Calculations with PBEsol in GPAW were run to find the thickness of a film with (100) faces that brought the band gap of RbLiS (P4/nmm) to 2.278 eV within 0.010 eV. The calculations could be set up at 6.5, 8.7, 10.9 and 13.1 Å and at no other settings.

The search started at 8.7 Å, which gave 2.199 eV. This was too low. With only one run, the direction was not yet known, so a second run was made at 13.1 Å. It gave 2.311 eV. The target lay between the results at 8.7 Å and 13.1 Å, so 10.9 Å was run next. It gave 2.273 eV. The result met the target of 2.278 eV within the tolerance, so no further runs were made.

The runs described above are listed below in the order in which they were carried out.

```json
[
  {"thickness (Å)": 8.7, "band gap (eV)": 2.199},
  {"thickness (Å)": 13.1, "band gap (eV)": 2.311},
  {"thickness (Å)": 10.9, "band gap (eV)": 2.273}
]
```